We look for the biaxial strain in the (0001) plane that brings the density of GaBSbP (P3m1) to 4.949 g/cm³, with a tolerance of 0.010 g/cm³. The calculations use PET-OMAD-S as implemented in UPET. The choice is restricted to the settings 0, +1, +2 and +3 %, since runs are possible at these values only.

The first run, at +3 %, gives 4.861 g/cm³. It is well established that stretching a crystal usually lowers its density. With the current value too low, the sensible next choice is +1 %, and it yields 5.037 g/cm³. A linear estimate through the two most recent results points to about +2.0 %. At +2 %, the nearest setting available, we get 4.950 g/cm³. This is close enough to the target of 4.949 g/cm³, within the tolerance, and the search ends after three runs.